### Control of shortest interatomic distance in BaTiO3 (cubic perovskite) by isotropic strain

Problem: determine the isotropic strain that gives BaTiO3 (cubic perovskite) a shortest interatomic distance of 2.009 Å ± 0.003 Å. Method: PBE, as run in the unnamed code. Only the settings -3, -2.4, -1.8, -1.2, -0.6 and 0 % can be computed.

The first run, at -1.8 %, gives 1.973 Å.

Result so far: too low. Physical basis for the next step: stretching the lattice lengthens the bonds. Next setting: -0.6 %, giving 1.998 Å.

From a linear estimate based on the last two runs, the target should be reached at roughly -0.07 %. The nearest available setting is 0 %, so the next run is made there. It gives 2.010 Å.

This meets the target of 2.009 Å within the tolerance. The search is complete.